The net spin moment per atom is calculated with optB86b-vdW in VASP for one candidate at a time, until one of 10 crystals that contain chromium gives 1.3 μB within 0.1 μB.

Earlier calculations give the following values of volume per atom for the candidates.

```
candidate          volume per atom (Å³)
Cr2FeS4 (spinel)                 17.200
Cr2TlCo (Heusler)                15.031
ZnCrFeNi (P4mm)                  12.395
CrFeNiCu (P4mm)                  11.141
TaCrC2 (P4/mmm)                  10.210
CrN (rock salt)                   8.698
CrN (I4/mmm)                      8.710
TaCrN2 (P4/mmm)                   9.865
Cr2GaCo (Heusler)                12.353
TiCrN2 (P4/mmm)                   9.133
```

Among crystals that contain chromium, a larger volume per atom has mostly been found together with a larger net spin moment per atom in earlier calculations, and the search is guided accordingly.

The search starts with TaCrC2, for which 0.5 μB is obtained. The result is too low. Cr2TlCo, whose volume per atom is larger at 15.031 Å³, follows and gives 1.8 μB. From a straight line through the two latest results, a volume per atom of about 13.177 Å³ is expected. Of the remaining crystals, ZnCrFeNi (12.395 Å³) is nearest, giving 1.5 μB. A straight line through the last two points meets the target at a volume per atom of about 10.638 Å³. The nearest remaining crystal is CrFeNiCu (11.141 Å³), which gives 0.6 μB. The linear estimate based on the last two results is a volume per atom of 12.116 Å³. Cr2GaCo, with 12.353 Å³, is the closest candidate left, and 1.4 μB is obtained. This crystal is therefore the one that was sought, and the search ends.